For Si3Ge (R3m), find the strain along [0001] under uniaxial stress that gives a volume per atom of 20.805 Å³, within 0.030 Å³. Method PET-OMat-S, program UPET. Only -2.4, -1.2, 0, +1.2 and +2.4 % are available as settings.

Beginning at +2.4 %: 21.496 Å³.

So far the value is too high. It is known that stretching a crystal usually gives it more volume, so the next run uses +1.2 % and gives 21.319 Å³.

The last two points, joined by a straight line, give about −2.3 %. Closest available is −2.4 %, giving 20.802 Å³.

The target of 20.805 Å³ is met within tolerance, so the search stops here.